The aim was to find the share of P replaced by As at which the Debye temperature of Cd2SiGeP4 (I-4) came to 276.38 K, within 4.00 K. The runs used PBEsol in the unnamed code. Only a fixed set of settings was available for the simulations: 0, 25, 50, 75 and 100 %.

Starting at 0 %, the calculation returned 356.08 K. Since the first run, at one end of the settings, had landed too high, the remaining candidates all lay on one side of it. The calculation at 50 % followed and returned 309.79 K. According to a linear estimate from the last two points, the target lay at about 86 %. The run at 75 %, the nearest setting, gave 291.13 K. Fitting a straight line to the last two runs gave an estimate of about 95 %. The closest available setting was 100 %, and it yielded 274.38 K. This matched 276.38 K closely enough, and the search was complete.